## Setting the mean nearest-neighbour distance of CdSeO3 (Pnma) by varying the share of Cd replaced by Zn

For CdSeO3 (Pnma), we look for the share of Cd replaced by Zn that brings the mean nearest-neighbour distance to 1.8085 Å, within 0.0010 Å. The runs are done with PBEsol in Quantum ESPRESSO. Runs can only be done at 0, 25, 50, 75 and 100 %. Nothing in between is available.

Starting at 100 %, the calculation returns 1.8058 Å. Run 1 was at an end of the available range. The value was too low. The search continues on the one remaining side. Setting 75 % gives 1.8117 Å. The target lies between the results for 75 % and 100 %, two neighbouring settings, but neither result is within the tolerance. The closest is 100 %, with 1.8058 Å. A straight line between the two results reaches 1.8085 Å at about 89 %.